Calculations with vdW-DF-cx in SIESTA 5.4.2, done one candidate at a time, are used to find which of 13 crystals that contain nitrogen has an effective hole mass of 0.402 mₑ within 0.030 mₑ.

Below, the minimum direct gap of each candidate is given as found in earlier calculations.

| candidate | structure | minimum direct gap (eV) |
|---|---|---|
| YScIn2N4 | R3m | 1.3 |
| ZrNCl | R-3m | 2.1 |
| Cu2CN2 | I4/mmm | 1.4 |
| CaHfN2 | P4/nmm | 1.7 |
| TiBN2Cl | I-4m2 | 1.4 |
| InBAsN | P-6m2 | 0.8 |
| MgIn2GeN4 | I-4 | 0.8 |
| Si3N4 | P6_3/m | 4.3 |
| GaN | wurtzite | 1.8 |
| AlBAsN | P-6m2 | 0.7 |
| HfTi3N4Cl4 | Cmm2 | 0.8 |
| MgSnN2 | I-42d | 1.0 |
| Rb2Zr2Au2PN3 | Fmm2 | 0.7 |

Earlier results for crystals that contain nitrogen show that those with a larger minimum direct gap mostly have a larger effective hole mass. This guides the choice among the candidates.

A first calculation, for TiBN2Cl, yields 0.773 mₑ.

Since the result exceeds the target, AlBAsN follows, its minimum direct gap being smaller at 0.7 eV. The result is 0.188 mₑ.

A straight line through the last two results puts the target at a minimum direct gap of about 1.0 eV. Of the remaining candidates, MgSnN2 comes nearest (1.0 eV) and gives 0.340 mₑ.

Joining the two latest results by a straight line points to a minimum direct gap of roughly 1.1 eV. YScIn2N4, with 1.3 eV, is nearest among those left and yields 0.423 mₑ.

This is the crystal the search was looking for, found after four runs.